For SiGe3C4 (P-43m), the goal is an in-plane stress of -6.50 GPa, with a tolerance of 1.00 GPa. The setting to vary is the biaxial strain in the (111) plane, and each run is a GFN1-xTB calculation in tblite 0.8.0. The available runs cover -3, -1.5, +1.5 and +3 % and nothing in between.

At +1.5 %, the first calculation yields 5.82 GPa. It is known that more stretching needs more tensile stress. With the current value too high, the search moves to -3 % and obtains -13.66 GPa. Drawing a straight line through the last two points puts the target near -1.3 %. The closest setting we can use is -1.5 %, and it yields -6.48 GPa. The value meets the target of -6.50 GPa within the tolerance. The search is complete after three runs.

Listed below, in order of execution, are the runs that the text has just walked through.

```
strain (%)	in-plane stress (GPa)
1.5	5.82
-3	-13.66
-1.5	-6.48
```